## Selecting one of the crystals that contain lanthanum by its volume per atom

Which of 15 crystals that contain lanthanum has a volume per atom of 20.14 Å³, within 0.70 Å³? We calculate the volume per atom with r2SCAN in VASP 6.6.1, one candidate at a time. Known in advance: the mean atomic mass of each candidate. Here it is:

\begin{tabular}{lrr}
\hline
candidate & structure & mean atomic mass (u) \\
\hline
La3ScN & Pm-3m & 95.1 \\
LaAuO2 & P6\_3/mmc & 92.0 \\
La2Sc8AlInN12 & C2/m & 39.5 \\
La2ScAlO6 & P-6m2 & 44.6 \\
La3Ag3Si2Ge & P-6 & 96.6 \\
Ca2LaPC & P4mm & 52.4 \\
BaLa2FeO6 & R-3 & 56.7 \\
LaLuAl2O6 & I-42m & 46.4 \\
La2LuTaO7 & Cmmm & 67.8 \\
K2LaAgCl6 & Fm-3m & 53.8 \\
LaYH6O6 & P-6 & 23.6 \\
La2HfSe2N2 & P-6m2 & 91.8 \\
La2ZnNiO6 & R-3 & 49.8 \\
La2Ag3Pt3 & Amm2 & 148.3 \\
La2H2C & I-4m2 & 58.4 \\
\hline
\end{tabular}

We use a trend from earlier results. In crystals that contain lanthanum, the volume per atom is mostly larger when the mean atomic mass is higher. We start with La2ZnNiO6. The result is 11.53 Å³. The result is below the target. Next: a crystal with a higher mean atomic mass, namely La2HfSe2N2 (91.8 u). Result: 21.33 Å³. The result is above the target. Next: a crystal with a lower mean atomic mass, namely La2LuTaO7 (67.8 u). Result: 14.55 Å³. The search ends here without a match. The results so far and the search rule place the wanted mean atomic mass between 67.8 u and 91.8 u. No untried candidate falls in that range. The closest result is that of La2HfSe2N2, at 21.33 Å³.